Calculations with LDA in SIESTA 5.4.2 are used to find the strain along [1-100] under uniaxial stress at which the density of WMoN2 (P6_3/mmc) comes to 12.861 g/cm³, within 0.009 g/cm³. Calculations can be carried out only at the following settings: 0, +1, +2 and +3 %.

A first run was made at 0 %, giving 13.051 g/cm³. Because stretching a crystal usually lowers its density, a value that is too high indicates on which side the next setting should lie. The run is therefore made with +1 %. It gives 12.990 g/cm³. A linear estimate from the last two runs places the target near +3.1 %. The closest available setting is +3 %, where 12.866 g/cm³ was obtained. The tolerance is met, so the search is ended here.